### Searching crystals of 5 elements for a wanted Debye temperature

Here it is shown how one of 11 crystals of 5 elements can be found with a Debye temperature within 10.00 K of 311.15 K. Each calculation is made with MACE-MPA-0 in MACE and covers a single candidate. Each candidate has a known mean atomic mass, and these values are listed in the following table.

```
candidate       structure  mean atomic mass (u)
InCuGeSnO6             R3                 46.57
TiNbAl2Co2Pt2        Pmmm                 87.85
BaSrHfTiO6           Pmm2                 54.73
Cu2SiGeAs2S2          R3m                 55.22
Mg3Zn3Al3GaO12         Cm                 27.81
Ga2In2SbAsP2         Pmm2                 78.46
Y4Sc2AlInN8            P1                 43.71
MgZnCd2Te3Se           P1                 97.03
BaScAlB2O7             R3                 28.57
Cs4Na3LiSi2O8          P1                 43.98
CdCu2SiSeS3            Cm                 55.34
```

Among crystals of 5 elements, a higher mean atomic mass has mostly been found together with a lower Debye temperature in earlier results. The search is guided by this rule.

A value of 490.79 K is obtained for BaSrHfTiO6, the first candidate. A higher mean atomic mass should bring the value down, so Ga2In2SbAsP2 is chosen, with 78.46 u. Its result is 258.36 K. The value is too low. The next candidate is therefore CdCu2SiSeS3, whose mean atomic mass of 55.34 u is lower, and 284.08 K is found for it. The result lies below the target. For this reason Cu2SiGeAs2S2 is taken next, as its mean atomic mass is lower (55.22 u). A value of 299.80 K is obtained. The search ends without a match. From the results obtained so far and the rule used to guide the search, the wanted crystal is expected to have a mean atomic mass between 54.73 u and 55.22 u, but none of the untried candidates falls in that range. The closest result, 299.80 K, was obtained for Cu2SiGeAs2S2.